We want to find, among 10 crystals of space group Pmm2 that contain arsenic, a crystal with a minimum direct gap of 0.27 eV, allowing 0.05 eV either way. The minimum direct gap is calculated one candidate after another with r2SCAN in VASP. We start from structures that had already been relaxed with PBEsol.

The mean atomic mass is already known for every candidate and is listed in the table below.

| candidate | mean atomic mass (u) |
|---|---|
| Al3GaAs3P | 50.80 |
| AlGaIn2Sb2As2 | 89.96 |
| Al4SbAs2P | 51.31 |
| Ga4SbAs2P | 72.68 |
| AlInSbAs | 84.62 |
| Al5InAs4P2 | 50.95 |
| GaIn3As2P2 | 78.25 |
| Al5GaAs6 | 54.51 |
| GaInAsP | 72.61 |
| AlGaIn2As2P2 | 67.27 |

For crystals of space group Pmm2 that contain arsenic, earlier results indicate that mean atomic mass and minimum direct gap mostly run against each other. A higher mean atomic mass tends to mean a smaller value of minimum direct gap, and we let this steer the search.

Beginning with GaIn3As2P2, we find 0.65 eV. The value lies above the target, so the next candidate should have a higher mean atomic mass. We take AlGaIn2Sb2As2, with 89.96 u, and obtain 0.24 eV. We have therefore found the crystal we were looking for, after two runs in total.